## Finding the pressure that gives TlBiS2 (R-3m) a target mean nearest-neighbour distance

We want the mean nearest-neighbour distance of TlBiS2 (R-3m) to come to 2.84 Å, give or take 0.01 Å, and we look for the pressure that does this. Each run is a PBEsol calculation in SIESTA. Keep in mind that runs are possible only at 0, 2, 4 and 6 GPa.

The starting run at 0 GPa comes out at 2.92 Å. At this point the value is too high. Recall that pressure usually brings the atoms closer together. Following this, we move to 2 GPa, which gives 2.89 Å. From the last two runs, a straight line suggests 5.3 GPa. We take the nearest available setting, 6 GPa, and obtain 2.84 Å. Since this lies within the tolerance, we stop here.

Here are the runs from this section once more, in the order in which they were done.

| pressure (GPa) | mean nearest-neighbour distance (Å) |
|---|---|
| 0 | 2.92 |
| 2 | 2.89 |
| 6 | 2.84 |